Target formation energy -1.90 eV/atom, tolerance 0.10 eV/atom, among 10 crystals that contain lanthanum. Calculations one candidate at a time, SevenNet-l3i5 in SevenNet 0.13.0. Earlier calculations give the following volume per atom for the candidates.

```json
[
  {"candidate": "LaLuAl2O6", "structure": "I-42m", "volume per atom (Å³)": 10.6},
  {"candidate": "LaYAl2O6", "structure": "Pm", "volume per atom (Å³)": 12.7},
  {"candidate": "LaPt2B", "structure": "P6_222", "volume per atom (Å³)": 17.9},
  {"candidate": "LaMg2PO2", "structure": "I4/mmm", "volume per atom (Å³)": 16.7},
  {"candidate": "LaTa2TlO7", "structure": "P4/mmm", "volume per atom (Å³)": 15.7},
  {"candidate": "LaMoSb3", "structure": "Pbcm", "volume per atom (Å³)": 26.1},
  {"candidate": "La2TiPbO6", "structure": "R-3", "volume per atom (Å³)": 15.5},
  {"candidate": "BaLaPd4As4", "structure": "C2/m", "volume per atom (Å³)": 21.0},
  {"candidate": "LaAlO3", "structure": "Imma", "volume per atom (Å³)": 11.1},
  {"candidate": "SrLaPd4As4", "structure": "C2/m", "volume per atom (Å³)": 20.2}
]
```

Among crystals that contain lanthanum, those with a larger volume per atom have mostly had a higher formation energy in earlier results. The choice follows this trend.

1. The first candidate, LaAlO3, gives -3.31 eV/atom.
2. Since the value is below the target, LaMg2PO2 follows, with its larger volume per atom of 16.7 Å³. It gives -2.07 eV/atom.
3. A straight line through the last two results puts the target at a volume per atom of about 17.5 Å³. Nearest among those left: LaPt2B (17.9 Å³), giving -0.94 eV/atom.

Search ended without a match after three runs. From the results so far and the search rule, the wanted crystal should have a volume per atom between 16.7 Å³ and 17.9 Å³, but no untried candidate falls in that range. Closest result: LaMg2PO2, at -2.07 eV/atom.